I look among 11 crystals that contain tellurium for one with a net spin moment per atom of 2.21 μB, within 0.08 μB. Each candidate is calculated separately with r2SCAN in VASP 6.6.1.

For each candidate, the mean nearest-neighbour distance is known from earlier work, and I collect the values in the following table.

| candidate | mean nearest-neighbour distance (Å) |
|---|---|
| Sm2TeO2 (I4/mmm) | 2.5481 |
| Eu2HgTe2Se (I4/mmm) | 3.0640 |
| VTe2 (Pa-3) | 2.8166 |
| MgMn3Te4 (P-43m) | 2.7666 |
| Mn4Hg2TeSe5 (P3m1) | 2.6030 |
| CuPb2TeO6 (I4/m) | 2.0863 |
| HoTe (rock salt) | 3.0987 |
| MgMnTeSe (Pmm2) | 2.6095 |
| CrTe (rock salt) | 2.8672 |
| Fe2TeS6 (P4_2/mnm) | 2.2780 |
| Fe6TeSe5 (R32) | 2.5043 |

Earlier results for crystals that contain tellurium show that those with a larger mean nearest-neighbour distance mostly have a larger net spin moment per atom. I use this to choose the next candidate. The first candidate is MgMn3Te4, and its net spin moment per atom comes out as 1.88 μB. I need a higher value, so I go to a crystal with a larger mean nearest-neighbour distance. For CrTe, with 2.8672 Å, I get 2.00 μB. By a straight line through the two latest results, the target should lie at a mean nearest-neighbour distance near 3.0433 Å. The remaining crystal closest to this is Eu2HgTe2Se (3.0640 Å). Its result is 2.24 μB. Eu2HgTe2Se meets the target with 2.24 μB, after three runs.